### Target effective electron mass among crystals of space group Fm-3m

This section searches 8 crystals of space group Fm-3m for an effective electron mass of 0.385 mₑ ± 0.009 mₑ. Calculations use WC in SIESTA, one candidate at a time. The calculations use structures previously relaxed with r2SCAN.

Earlier calculations give the following minimum direct gap for each candidate.

<table>
<tr><th>candidate</th><th>minimum direct gap (eV)</th></tr>
<tr><td>Li2TaNbO6</td><td>1.8</td></tr>
<tr><td>Na3GaF6</td><td>5.6</td></tr>
<tr><td>Li2NbBiO6</td><td>0.8</td></tr>
<tr><td>Na3ScF6</td><td>5.9</td></tr>
<tr><td>Cs2RbBiH6</td><td>2.0</td></tr>
<tr><td>Na3AlF6</td><td>6.2</td></tr>
<tr><td>BaSrHf2O6</td><td>3.5</td></tr>
<tr><td>Na3InF6</td><td>4.9</td></tr>
</table>

Earlier results for crystals of space group Fm-3m show that those with a larger minimum direct gap mostly have a larger effective electron mass. This guides the choice of candidates.

The search starts with BaSrHf2O6, which gives 0.450 mₑ. Too high. Next candidate with a smaller minimum direct gap: Li2TaNbO6 (1.8 eV), result 0.385 mₑ. This crystal is the one that was looked for.